It was to be determined at which uniaxial strain along z the pressure of BP (rock salt) comes to 4 GPa within 1 GPa. Calculations were performed with the unnamed plane-wave code at the PBE level. The accessible settings are restricted to -2.8, -0.94, +0.5 and +5.96 %, and no runs are possible at any other value.

At +0.5 %, a value of −1 GPa was obtained in the first run.

A value that is too low has been obtained up to this point. Since stretching a crystal lowers the pressure in it, the setting −2.8 % is selected next, and the result is 5 GPa. The tolerance is met, and the search is concluded with two runs in total.